## Screening crystals that contain magnesium for a target minimum direct gap

Sought among 8 crystals that contain magnesium: a minimum direct gap of 2.4 eV, within 0.1 eV. Candidates are calculated one at a time with WC in FLEUR. Crystal structures relaxed with PBE before these calculations. Each candidate with its mean atomic mass, known beforehand:

```
candidate	mean atomic mass (u)
Mg3ZnO4 (Pm-3m)	25.3
MgHgTeSe (Pmm2)	107.9
MgTe (rock salt)	76.0
Mg2Cd2TeSe3 (Cm)	79.7
MgO (P6_3/mmc)	20.2
MgCd3SeS3 (P3m1)	67.1
MgZn2O3 (P3m1)	33.8
MgZnO2 (P-4m2)	30.4
```

Earlier results for crystals that contain magnesium show that a higher mean atomic mass mostly goes with a smaller minimum direct gap. This guides the choice of candidates.

The first candidate, MgO, gives 3.2 eV.

The value is above the target, so the next candidate has a higher mean atomic mass. This is MgZn2O3 (33.8 u), which gives 1.1 eV.

A straight line through the last two results gives a mean atomic mass of about 25.4 u. The nearest candidate left, Mg3ZnO4 with 25.3 u, gives 3.1 eV.

By a straight line through the last two results, the target lies near a mean atomic mass of 28.3 u. MgZnO2, at 30.4 u, comes nearest and gives 1.8 eV.

After four runs, the search stops without a result. Its rule and the values found so far call for a mean atomic mass between 25.3 u and 30.4 u, and no candidate left to try lies in that range. The closest value, 1.8 eV, belongs to MgZnO2.